Finding a target volume per atom among crystals that contain titanium

This search goes through 11 crystals that contain titanium, calculating the volume per atom of each in turn with LDA+U in VASP, until one reaches 13.18 Å³ within 0.20 Å³. Listed below: the known mean atomic mass of all candidates.

```
candidate         structure  mean atomic mass (u)
LiTiSe2               P-3m1                  53.2
Ba2HfTiO6            P4/mmm                  59.7
TiO2               fluorite                  26.6
LiTiTe2               P-3m1                  77.5
Sr2HfTiO6            P4/mmm                  49.8
TiWO5                  I4mm                  44.5
LaTi2O6               I-42m                  36.7
SrTiO3     cubic perovskite                  36.7
BaTiO3     cubic perovskite                  46.6
LiTiS2                P-3m1                  29.7
Zr3TiO8                C222                  37.5
```

Earlier results for crystals that contain titanium show that those with a higher mean atomic mass mostly have a larger volume per atom. This guides the choice.

For LiTiSe2, the first candidate, the volume per atom is 17.57 Å³. Too high. Turning to a lower mean atomic mass, the next candidate is LaTi2O6 (36.7 u), which gives 12.58 Å³. Drawing a straight line through the last two points suggests a mean atomic mass of roughly 38.7 u, so Zr3TiO8 (37.5 u) is next. It gives 13.33 Å³. The search ends here, after three runs: this crystal meets the target, 13.18 Å³.